For WS2 (single layer), we look for the biaxial strain in its plane that gives a minimum direct gap of 2.09 eV (within 0.03 eV). Calculations with PBEsol in GPAW will tell us. Our choice is limited to -2, -1, 0, +1 and +2 %. Any other setting is outside what we can compute.

Our starting point is 0 %. There the value is 1.94 eV. That is too low. One run does not tell us which way to go. So we make a second run, at −2 %. It gives 2.26 eV. Draw a straight line through the last two runs. It reaches the target at about −0.9 %. The nearest available setting is −1 %. It gives 2.09 eV. The result lies within the tolerance. The search is over after three runs.

For reference, the next table repeats each run from the text above, in the sequence in which the runs were carried out.

| strain (%) | minimum direct gap (eV) |
|---|---|
| 0 | 1.94 |
| −2 | 2.26 |
| −1 | 2.09 |